### Which biaxial strain in the (0001) plane gives MgGeN2 (P3m1) the wanted volume per atom

To find the biaxial strain in the (0001) plane at which the volume per atom of MgGeN2 (P3m1) is 11.86 Å³, within 0.02 Å³, I ran a series of calculations with PBE+D3(BJ) in VASP. Bear in mind that the calculations can be set up at -2.25, -1.5, -0.75 and 0 % and at no other settings.

The first run, at 0 %, gave 11.99 Å³. Since the value was too high and stretching a crystal usually gives it more volume, the sensible next step was -1.5 %. It gave 11.71 Å³.

The last two runs, joined by a straight line, point to about -0.70 %. I ran the nearest setting available, -0.75 %, which came out at 11.85 Å³. Since this lies within the tolerance, the search was complete after three runs.